My aim in this section is to find the biaxial strain in the (0001) plane at which LuGaO3 (P6_3/mmc) attains a volume per atom of 11.863 Å³, to within 0.008 Å³. The calculations were done with PET-OMAD-S, using UPET. Calculations are available only at the following settings: -0.5, 0, +0.5 and +1 %.

The run at 0 %, with which I began, gives 11.919 Å³. It is known that stretching a crystal usually gives it more volume. With the current value too high, this points me towards -0.5 %, where the result is 11.861 Å³. The result falls within the tolerance, and two runs were enough to reach it. Interpolation between the calculated points places exactly 11.863 Å³ at approximately -0.483 %.